### Al2TeSe (single layer): matching a target band gap by adjusting the share of Se replaced by S

This search asks which share of Se replaced by S gives Al2TeSe (single layer) a band gap of 1.43 eV, within 0.03 eV. The calculations are done with PBEsol in FLEUR MaX-R8.1. The crystal structures were relaxed beforehand with r2SCAN. Runs can be done at 0, 33.3, 66.7 and 100 %, but not at any setting in between or beyond.

Our starting point is 100 %, which gives 1.11 eV. Starting at one end of the range gave a value below what we want. From here the search can only go one way, so we try 66.7 %. The result is 1.29 eV. A straight line through the last two runs reaches the target at about 41 %. The nearest available setting is 33.3 %, which gives 1.45 eV. That meets the target of 1.43 eV. The search is complete after three runs.

For reference, here are all the runs in the order they were carried out.

| share replaced (%) | band gap (eV) |
|---|---|
| 100 | 1.11 |
| 66.7 | 1.29 |
| 33.3 | 1.45 |